We want to find the pressure at which SiGeSn2 (R3m) has a mean nearest-neighbour distance of 2.4855 Å, to within 0.0008 Å. The calculations are done with GFN1-xTB in tblite. In this protocol, the allowed settings are fixed to 0, 0.5, 1 and 1.5 GPa. Intermediate settings cannot be run.

We start at 0 GPa and obtain 2.5009 Å. Known from physics: pressure usually brings the atoms closer together. With the current value too high, the search moves to 0.5 GPa and obtains 2.4957 Å. The last two runs, joined by a straight line, point to roughly 1.48 GPa. At 1.5 GPa, the nearest setting available, the result is 2.4858 Å. With this, the target of 2.4855 Å is met within the tolerance, and the search stops.